To find the biaxial strain in the (0001) plane at which the density of SiC (wurtzite) comes to 3.172 g/cm³ within 0.009 g/cm³, we ran PBEsol calculations in VASP 6.6.1. Calculations could be set up at -1.5, -0.75, 0, +0.75 and +1.5 % and at no other settings.

The first run, at 0 %, gave 3.214 g/cm³. Because stretching a crystal usually lowers its density and the last result was too high, the next setting followed directly: +1.5 %. Its run gave 3.129 g/cm³.

Following a straight line through the last two points, the target should be reached near +0.74 %. We used +0.75 %, the nearest available setting, and obtained 3.171 g/cm³. The value was within the tolerance, so we stopped after three runs.